# Finding the biaxial strain in the (0001) plane that gives Ga2TeSe (P6_3mc) a chosen volume per atom

The question here is which biaxial strain in the (0001) plane sets the volume per atom of Ga2TeSe (P6_3mc) to 28.03 Å³, within 0.06 Å³, and we answer it with r2SCAN+D3(BJ) calculations in GPAW. The available settings are -1.6, -0.8, 0, +0.8 and +1.6 %, and no others.

The first run, at 0 %, gives 27.37 Å³. The current result is too low. It is known that stretching a crystal usually gives it more volume. The search accordingly steps to +0.8 %, where the value becomes 27.69 Å³. From a linear estimate through the last two runs, the target lies at about +1.65 %. The closest setting we can use is +1.6 %, which gives 28.00 Å³. The value falls within the tolerance, and the search concludes here.